Which strain along [010] under uniaxial stress brings the volume per atom of ZnAs (Pbca) to 20.34 Å³, within 0.02 Å³? Calculations with PET-OMat-S in UPET can answer this. Please keep in mind that only -1.2, 0, +1.2 and +2.4 % can be computed. Intermediate settings are not accessible.

At 0 %, the calculation gives 20.13 Å³. Because stretching a crystal usually gives it more volume, and the current value is too low, the appropriate next step is +2.4 %. The run there gives 20.35 Å³. This agrees with 20.34 Å³ within the tolerance, so no further runs are needed. By interpolating the calculated results, the setting for exactly 20.34 Å³ comes out at approximately +2.29 %.